For 10 crystals that contain arsenic, the aim is to find one with a band gap of 0.4 eV (tolerance 0.1 eV). The band gap was obtained one candidate at a time, using r2SCAN+D3(BJ) in VASP. The crystal structures had been relaxed beforehand with PBEsol, a different method from the one used here.

The known values of mean atomic mass for all candidates are given in the following table.

```
candidate,structure,mean atomic mass (u)
Ga3SbAsP,P3m1,73
Ga2In4As3P3,Cm,76
ZnSn5BiAsP2,Amm2,100
Al5As4P,R3m,47
Al2Ga2InAs5,I-4m2,68
Al3In2As4P,Imm2,64
Mg3AsP,Pmm2,36
In5As3P2,R3m,86
GaAl3As4,P-43m,56
In2SbAs,P-4m2,107
```

The choice was guided by a trend seen in earlier results for crystals that contain arsenic: a higher mean atomic mass mostly comes with a smaller band gap.

1. The search begins with Al2Ga2InAs5. Its band gap comes out as 1.1 eV.
2. Too high a value is obtained, so the search moves to a higher mean atomic mass. In5As3P2, at 86 u, gives 0.4 eV.

The search therefore stops here, since this is the crystal that was sought.